# Finding the biaxial strain in the (100) plane that gives ZnCd2Te2Se (Imm2) the wanted minimum direct gap

Task: find the biaxial strain in the (100) plane at which the minimum direct gap of ZnCd2Te2Se (Imm2) reaches 0.289 eV, within 0.020 eV. Each trial is a PBEsol calculation in Quantum ESPRESSO 7.5. For this exercise, the available settings are limited to 0, +1, +2 and +3 %.

The first run, at +3 %, gives 0.166 eV. Since the starting setting was an extreme one and its result came out too low, the search can only move in one direction. Trying +1 % gives 0.404 eV. The last two runs, joined by a straight line, point to about +2.0 %. At +2 %, the nearest setting available, the result is 0.286 eV. Since this is within the tolerance, no further runs are needed. In total the search took three runs.